# A search among films that contain tellurium for a prescribed ionisation energy

Which of 8 films that contain tellurium has an ionisation energy of 5.09 eV (tolerance 0.04 eV)? Candidates are evaluated sequentially with r2SCAN+D3(BJ) in the unnamed code.

For each candidate, the band gap is available from earlier calculations and is given in the table below.

| candidate | crystal structure | film | band gap (eV) |
|---|---|---|---|
| MgHgTe2(110) | I-42d | 13.7 Å | 1.70 |
| GaHgSbTe(11-20) | R3m | 4.4 Å | 1.41 |
| Sr5TeSe4(001) | I4/m | 9.4 Å | 2.63 |
| Ag2GeTeS2(010) | Imm2 | 11.9 Å | 0.55 |
| Zn5Be15Te2S18(11-20) | – | 9 Å, Te at the surface | 2.87 |
| Zn4CdTe4Se(100) | Imm2 | 6.4 Å | 2.01 |
| MgZnHgTe3(100) | Imm2 | 11.2 Å | 1.57 |
| Zn2BeTeSe2(11-20) | P3m1 | 4.0 Å | 3.17 |

Among films that contain tellurium, previous calculations indicate that those with a larger band gap mostly have a higher ionisation energy, which is used to select the next candidate. Initial candidate: GaHgSbTe(11-20), with 5.23 eV. Since the result is too high, the next candidate has a smaller band gap. Ag2GeTeS2(010), with 0.55 eV, gives 5.11 eV. This is the crystal that was sought, and the search ends.